We search 10 crystals that contain nitrogen for a minimum direct gap of 6.1 eV, within 0.2 eV. The calculations use r2SCAN0 in VASP. One candidate is done at a time. The atomic positions and cells were relaxed with PBEsol before this step. The mean atomic mass is known for all of them. It is listed below.

\begin{tabular}{lrr}
\hline
candidate & structure & mean atomic mass (u) \\
\hline
Si3N4 & P31c & 20.04 \\
B4AsN3 & P-43m & 20.02 \\
Al5InN6 & C2/m & 27.81 \\
Y2ScGaN4 & P4mm & 43.56 \\
Y2ScGaN4 & P2/m & 43.56 \\
YSc4GaN6 & P4mm & 35.21 \\
Y2ScInN4 & P4mm & 49.20 \\
Y3InN4 & Pm-3m & 54.70 \\
BN & wurtzite & 12.41 \\
Sc3InN4 & Cmmm & 38.21 \\
\hline
\end{tabular}

For crystals that contain nitrogen, a higher mean atomic mass mostly goes with a smaller minimum direct gap. We use this to pick the next candidate. First candidate: BN, giving 11.1 eV. Since the result is too high, the next candidate has a higher mean atomic mass. This is Sc3InN4, with 38.21 u. Its result: 2.9 eV. From the last two results, a straight line gives a mean atomic mass of about 28.14 u. The candidate Al5InN6, at 27.81 u, is nearest. It gives 6.0 eV. The tolerance is met, so this is the crystal we wanted.